Using VASP 6.6.1 with LDA, runs at several values of the thickness of a film with (10-11) faces are made until the density of states near the Fermi level of Ti (hcp) is within 0.040 states/eV per atom of 1.555 states/eV per atom. The structures used here come from an earlier relaxation with r2SCAN. Runs are available only at the following settings: 6.6, 11, 15.4 and 19.8 Å.

The search starts at 6.6 Å, which gives 2.175 states/eV per atom. Since the first value, taken at one end of the available settings, was too high, the remaining candidates all lie on a single side. Next comes 15.4 Å, and it gives 1.568 states/eV per atom. This is close enough to 1.555 states/eV per atom, so no further runs are needed.